Wanted is the pressure at which the shortest interatomic distance of PtSb2 (Pa-3) comes to 2.659 Å, give or take 0.004 Å. The answer comes from calculations with PBE in the unnamed code. Runs are possible only at -2, -1, 0, 0.3, 0.7, 1.5, 3, 5, 7.5 and 10 GPa.

A first calculation at 5 GPa yields 2.678 Å. So far the value is too high. It is known that pressure usually brings the atoms closer together. This points to 10 GPa as the next setting. The result is 2.646 Å. Joined by a straight line, the last two runs reach the target at about 7.97 GPa. So the next run is at 7.5 GPa, the nearest setting available. It gives 2.661 Å. This matches the target of 2.659 Å within the tolerance. The search stops here.